The density across crystals that contain scandium and the search for a target value

The study searches 12 crystals that contain scandium for one with a density of 3.86 g/cm³, within 0.20 g/cm³. We compute the density for one candidate after another, using vdW-DF in SIESTA. The table lists the mean atomic mass of each candidate, which is already known.

| candidate | structure | mean atomic mass (u) |
|---|---|---|
| Sc3AlInN5 | Cm | 35 |
| ScTi5 | P-62m | 47 |
| LaScO3 | I4/mcm | 46 |
| ScAlO3 | cubic perovskite | 24 |
| ScTaPb2O6 | Amm2 | 74 |
| NaScO2 | I4_1/amd | 25 |
| ScBN2 | Pmma | 21 |
| ScNbPb2O6 | Amm2 | 65 |
| ScAl2GaO6 | R3 | 26 |
| Ca2ScNbO6 | P4/mmm | 31 |
| YSc3AlN5 | Cm | 32 |
| ScAlGa2N4 | R3m | 33 |

Among crystals that contain scandium, a higher mean atomic mass mostly goes with a higher density, according to earlier results. The search uses this to pick the next candidate.

ScTi5 comes first and gives 4.20 g/cm³.

Too high. The next candidate, Sc3AlInN5, has a lower mean atomic mass (35 u) and yields 4.95 g/cm³.

The result for Sc3AlInN5 moves away from the target, against the rule of thumb, so the mean atomic mass is not all that counts. The search goes on. Since the value lies above the target, we choose a lower mean atomic mass and calculate ScAlO3 (24 u), which gives 4.00 g/cm³.

It is the crystal the search is after, so no further candidate is checked.